# Tuning the mean nearest-neighbour distance of HfSnPb2O6 (P4/mmm) by pressure

This section searches for the pressure that brings the mean nearest-neighbour distance of HfSnPb2O6 (P4/mmm) to 2.176 Å, within 0.004 Å. All runs use PET-OMAD-S in UPET. Our runs are limited to the settings 0, 5, 10, 15 and 20 GPa.

The search starts at 0 GPa, where the result is 2.207 Å. So far the result is too high. We know that pressure usually brings the atoms closer together. This points to 5 GPa, which yields 2.186 Å. Since the last step brings us closer without reaching the target, we go on to 10 GPa, which gives 2.168 Å. Settings 5 GPa and 10 GPa sit next to each other, and their results enclose 2.176 Å. Neither one is close enough, so the search ends without a match. The nearest result comes from 10 GPa (2.168 Å). Interpolating linearly between them gives about 7.8 GPa.